Our question is simple to state: what biaxial strain in the (010) plane brings the band gap of Zn4TeSe2S (Pm) to 1.90 eV, to within 0.02 eV? Calculations with HSE06@PBE in GPAW will tell us. Before these calculations, the crystal structures had been relaxed with a different method, PBEsol. Runs are available at -1.5, -0.75, 0, +0.75 and +1.5 % and at no other settings.

To begin, we try +0.75 %. The result is 1.61 eV. Since the value is too low and one run gives no direction, we probe at +1.5 %. This gives 1.50 eV.

A straight line through the last two runs reaches the target at about -1.23 %. The nearest available setting is -1.5 %, which gives 1.89 eV. That is within the tolerance, and no further runs are needed.